# The biaxial strain in the (010) plane at which AlGa2InO6 (Cm) reaches a set mean nearest-neighbour distance

At which biaxial strain in the (010) plane does the mean nearest-neighbour distance of AlGa2InO6 (Cm) come to 1.878 Å, within 0.001 Å? The search answers this with MACE-MPA-0 calculations in MACE 0.3.16. Calculations are available only at -1, 0, +1 and +2 %.

At 0 %, the first run gives 1.872 Å.

A result that is too low calls for a change of setting. The change is chosen because stretching a crystal usually moves its atoms apart. +2 % is taken next. It yields 1.884 Å.

The last two runs define a straight line. It meets the target at about +1.0 %. The next run is at +1 %, the nearest available setting, and gives 1.878 Å.

The result matches the target of 1.878 Å within the tolerance. No further run is needed.